To find a crystal with a maximum zone-centre phonon frequency without LO shift of 589.39 cm⁻¹ (tolerance 10.00 cm⁻¹) among 9 crystals of space group P6_3mc, we calculated candidates individually with PET-MAD-S 1.6 in UPET. As a starting point, the following table gives the volume per atom of each candidate from earlier calculations.

| candidate | volume per atom (Å³) |
|---|---|
| NaHgP | 25.419 |
| Cd2SeS | 27.024 |
| NaZnP | 21.866 |
| NaCdP | 25.264 |
| ZnS | 19.590 |
| ScAuC | 15.102 |
| LiAlPBr | 24.743 |
| Zr2Mo2SiC3 | 12.944 |
| LiAlPF | 13.372 |

For crystals of space group P6_3mc, earlier results indicate that the maximum zone-centre phonon frequency without LO shift is mostly lower where the volume per atom is larger. This served as a guide in the search. The first candidate, ScAuC, gives a maximum zone-centre phonon frequency without LO shift of 460.89 cm⁻¹. Next, Zr2Mo2SiC3 was chosen for its smaller volume per atom of 12.944 Å³, since the previous value was too low. It yields 594.42 cm⁻¹. Accordingly, this is the crystal being sought, found after two runs.